For NiO (R-3m), we look for the strain along [0001] under uniaxial stress at which the transverse strain comes to 0.221 %, allowing a deviation of 0.040 %. Each run uses rigid-ion Morse in LAMMPS. Calculations are available only at the following settings: -1.6, -0.8, +0.8 and +1.6 %.

A first calculation at -1.6 % returns 0.416 %. Recall that a crystal that is stretched in one direction usually shrinks across it. The value so far being too high, the next run takes +0.8 %, and the result is -0.194 %. A straight line through the last two runs reaches the target at about -0.83 %. The nearest available setting is -0.8 %, which gives 0.203 %. Here the result meets the target within the tolerance, and the search is complete after three runs.